### Target maximum zone-centre phonon frequency without LO shift for Al2Ru (I4/mmm), varying the pressure

This search looks for the pressure that brings the maximum zone-centre phonon frequency without LO shift of Al2Ru (I4/mmm) to 446.87 cm⁻¹, within 2.00 cm⁻¹, using PBE in ABINIT. The settings open to us are limited to 0, 4, 8 and 12 GPa.

The first run, at 12 GPa, gives 469.89 cm⁻¹.

Since the first run was at the end of the range and already came out too high, the search can move in one direction only. 4 GPa gives 446.33 cm⁻¹.

This is within the tolerance, so the search ends.

Interpolated between runs, the point of exactly 446.87 cm⁻¹ lies near 4.18 GPa.